Which of 13 crystals of four elements has a bulk modulus of 30 GPa, to within 6 GPa? The bulk modulus is calculated with PBEsol in SIESTA, one candidate at a time.

The table below gives the volume per atom of each candidate, taken from earlier calculations.

```
candidate	structure	volume per atom (Å³)
NaLi2TlTe3	P4/mmm	31.664
CoPdSeO	R3m	13.786
AlGa2As2P	Imm2	22.302
ZnCdGeO4	Pmma	11.844
ZnCdSeO	I2_12_12_1	18.938
ZrNbCN	P4/mmm	11.492
Mg2SiGeP4	I-4	21.714
K2TaNbO6	Fm-3m	12.675
SiGePb6O2	P4/mmm	24.471
HfTiSn2S8	C2/m	21.963
Ga4SiGeSe2	I-4	23.840
LaCN2F	Cmcm	13.051
GaInAsN	Pmm2	19.005
```

Among crystals of four elements, a larger volume per atom has mostly gone with a lower bulk modulus in earlier results, and this guides which candidate to try.

The search opens with Mg2SiGeP4, which gives 70 GPa. That is too high, so we turn to a crystal with a larger volume per atom: SiGePb6O2, whose volume per atom is 24.471 Å³. It gives 60 GPa. Since the value is too high, we choose NaLi2TlTe3, with a larger volume per atom of 31.664 Å³, and obtain 29 GPa. This is the crystal that meets the target of 30 GPa, and we stop after three runs.